**Controlling the minimum optical phonon frequency of Al2O3 (R-3c) with the pressure: a worked exercise**

The task is to find the pressure that brings the minimum optical phonon frequency of Al2O3 (R-3c) to 316.8 cm⁻¹, within 0.6 cm⁻¹. Each run is a calculation with PET-OMAD-S in UPET. Runs are possible only at the settings 0, 1.5, 3, 4.5 and 6 GPa.

Step 1: run at 0 GPa. The value is 305.1 cm⁻¹. A first result below the target at the outermost setting leaves only one direction open. The search therefore turns to 1.5 GPa and finds 308.2 cm⁻¹. The linear estimate is 5.7 GPa. Of the available settings, 6 GPa is nearest. It yields 316.6 cm⁻¹. This lies within the tolerance, so we are done.